Here the volume per atom of Ga2AsP (P3m1) should come out at 22.29 Å³, within 0.20 Å³. The unknown is the share of P replaced by N. We search for it with PET-OMat-S runs in UPET. Calculations can be run at 0, 33.3, 66.7 and 100 %, and at no other setting.

Run one, at 66.7 %, returns 18.74 Å³. That is too low. A second point is needed to see the trend. At 33.3 % the value is 20.39 Å³.

Right direction, too small a step. The next run is at 0 %, further on, and gives 22.31 Å³. That lies within the tolerance. The search is complete after three runs. Between the runs, interpolation gives about 0.3 % for exactly 22.29 Å³.

The table below lists every run described above, in the order in which they were made.

```
share replaced (%),volume per atom (Å³)
66.7,18.74
33.3,20.39
0,22.31
```